The aim is to find the biaxial strain in the (001) plane at which the volume per atom of AgIO4 (I-42m) equals 16.56 Å³ to within 0.01 Å³. I use PBE+D3(BJ) calculations carried out with GPAW. The settings available to me were 0, +0.8, +1.6 and +2.4 %, and I have no results in between.

The initial run at 0 % gives a value of 16.37 Å³. At this point my result was too low. It is known that stretching a crystal usually gives it more volume, so the next setting I chose was +0.8 %, and it yielded 16.46 Å³.

A linear estimate from the last two points gives about +1.69 %. I therefore run at +1.6 %, the nearest available setting, and get 16.56 Å³. This is close enough to 16.56 Å³ to meet the tolerance, and I stopped there.